We searched for the pressure that brought the density of Ga2B2AsN3 (Pmm2) to 4.334 g/cm³, within 0.020 g/cm³, using rVV10 calculations performed with VASP 6.6.1. The grid of settings comprised 0, 1, 2, 3 and 4 GPa only.

At 0 GPa, the initial calculation yielded 3.906 g/cm³. The result was too low. It is known that pressure raises the density. The search therefore moved to 1 GPa, and this run gave 4.042 g/cm³. A straight line through the last two runs reached the target at about 3.1 GPa. The nearest available setting was 3 GPa, which gave 4.246 g/cm³. The straight line through the previous two runs crossed the target at about 3.9 GPa. At 4 GPa, the setting nearest to this, the value was 4.332 g/cm³. This agreed with the target of 4.334 g/cm³ within the tolerance, and no more runs were needed after four runs.